For KZn2BCl2O3 (R32), the biaxial strain in the (0001) plane is sought at which the volume per atom equals 20.49 Å³ within a tolerance of 0.02 Å³. The volume per atom is calculated with PBEsol using VASP 6.6.1. Calculations are available only at -1.6, -0.8, 0, +0.8 and +1.6 %.

At +0.8 %, the starting point, the calculation gives 20.59 Å³. Stretching a crystal usually gives it more volume, as is known. As the value so far is too high, the search continues with -0.8 %, which produces 20.38 Å³. A linear estimate from the last two runs places the target at about +0.04 %. The run is made at 0 %, the nearest available setting, and gives 20.48 Å³. This lies within the tolerance, and no further runs are required.